The question here is which thickness of a film with (11-20) faces brings the minimum direct gap of LiScS2 (P-6m2) to 1.410 eV within 0.050 eV. It is answered with PBEsol calculations in VASP 6.6.1. At settings other than 4.3, 8.7, 13 and 17.4 Å, no runs could be done.

Starting at 4.3 Å gives a value of 2.172 eV.

With the first run at the limit of the range and its value too high, only the settings on the far side were left to try. 13 Å came next and gave 1.383 eV. This is within the tolerance, so the search ended after two runs.